**Finding the pressure at which CaSO4 (F-43m) reaches a target density**

At which pressure does the density of CaSO4 (F-43m) reach 1.52 g/cm³, within 0.01 g/cm³? This question is answered by calculations with PBEsol+D3 in GPAW. The setup permits calculations at 0, 1, 2 and 3 GPa, and no other values can be chosen.

We begin at 0 GPa and obtain 1.49 g/cm³. Because the current value is too low and pressure raises the density, the setting is moved accordingly. The run at 2 GPa gives 1.55 g/cm³. A straight line through the last two runs reaches the target at about 1.0 GPa. The nearest available setting is 1 GPa, which gives 1.52 g/cm³. The result falls within the tolerance, and the search stops after three runs.